### Finding the biaxial strain in the (0001) plane at which Si7Sn3 (R3m) reached the volume per atom we wanted

We used the unnamed code with PBEsol to work out which biaxial strain in the (0001) plane gave Si7Sn3 (R3m) a volume per atom of 23.48 Å³, allowing 0.04 Å³ either way. Only the settings -2.4, -1.6, -0.8 and 0 % are admissible for the calculations.

The first run, at 0 %, gave 24.04 Å³. Since stretching a crystal usually gives it more volume, and our value was too high, we went to -0.8 % next. It came out at 23.75 Å³. The linear estimate from the last two runs put the target at about -1.54 %, so we went to -1.6 %, the nearest available setting. That gave 23.47 Å³. That landed within the tolerance, which ended the search.

All of the runs from above are collected in the table below, first to last.

| strain (%) | volume per atom (Å³) |
|---|---|
| 0 | 24.04 |
| -0.8 | 23.75 |
| -1.6 | 23.47 |